The question is which of 10 crystals that contain calcium has a density of 4.461 g/cm³, within 0.050 g/cm³. I calculated candidates one at a time using PET-MAD-S 1.6+D3(BJ) in UPET. This table gives the mean atomic mass of each candidate, known before the search.

```json
[
  {"candidate": "SrCaSbI", "structure": "P4/mmm", "mean atomic mass (u)": 94},
  {"candidate": "Ca3MgF8", "structure": "Cmmm", "mean atomic mass (u)": 25},
  {"candidate": "Ca4CI4", "structure": "I4/mmm", "mean atomic mass (u)": 76},
  {"candidate": "SrCa2F6", "structure": "Immm", "mean atomic mass (u)": 31},
  {"candidate": "Ca2MgCdF8", "structure": "Pmm2", "mean atomic mass (u)": 31},
  {"candidate": "CaCd2As2", "structure": "P-3m1", "mean atomic mass (u)": 83},
  {"candidate": "CaBr2", "structure": "fluorite", "mean atomic mass (u)": 67},
  {"candidate": "Ca2NCl", "structure": "P-3m1", "mean atomic mass (u)": 32},
  {"candidate": "Ba3CaBr8", "structure": "Pm-3m", "mean atomic mass (u)": 91},
  {"candidate": "CaNbVO6", "structure": "Cm", "mean atomic mass (u)": 31}
]
```

Among crystals that contain calcium, a higher mean atomic mass has mostly gone with a higher density in earlier results, so I let that guide which candidate to try.

I began with SrCa2F6 and got 3.651 g/cm³.

Too low. I moved to CaBr2, whose mean atomic mass is higher at 67 u, and got 3.733 g/cm³.

To bring the value up I chose SrCaSbI, with a higher mean atomic mass (94 u). It gives 4.448 g/cm³.

This is the crystal I was looking for, so the search ends here.